The question was which of 12 crystals that contain aluminium came to a mean nearest-neighbour distance of 2.5237 Å, within 0.0400 Å. Candidates were calculated one after the other with MACE-MPA-0 in MACE 0.3.16. Known beforehand, the mean atomic mass of each candidate is listed below.

```
candidate,structure,mean atomic mass (u)
Al4SbAsP2,P-42m,45.82
BaSrAlGa7,Cm,74.00
Li3AlGa2O6,P31m,23.60
Al4Ag,I4/m,43.16
Al2Rh,antifluorite,52.29
Al3GaIn6B2Sb12,P1,96.76
Al5Cu,P2/m,33.08
AlInCu2Se4,P-3m1,73.10
ScAl2GaO6,Pm,26.46
Al4Ga3InN8,Cm,34.00
AlGa2N3,C2/c,34.74
TaAlCo6,P-6m2,70.19
```

Among crystals that contain aluminium, a higher mean atomic mass had mostly gone with a larger mean nearest-neighbour distance in earlier results. The search was steered by this.

Started with BaSrAlGa7, which gave 2.7830 Å. Since the value was too high, the next candidate needed a lower mean atomic mass. Al2Rh, at 52.29 u, was run and gave 2.5413 Å. Its result lay within the tolerance, so this was the crystal looked for. The search ended after two runs.